For Li2TaNbO6 (R-3), the pressure is varied until the mean nearest-neighbour distance comes within 0.0030 Å of 1.9988 Å. All runs use PET-OMat-S in UPET 0.3.1. The settings that can be computed are 0, 2.5, 5 and 7.5 GPa.

Starting at 2.5 GPa gives a value of 1.9762 Å.

The value so far is too low. It is known that pressure usually brings the atoms closer together. The next setting is therefore 0 GPa. It gives 1.9985 Å.

That is within the allowed distance from 1.9988 Å. The search is complete.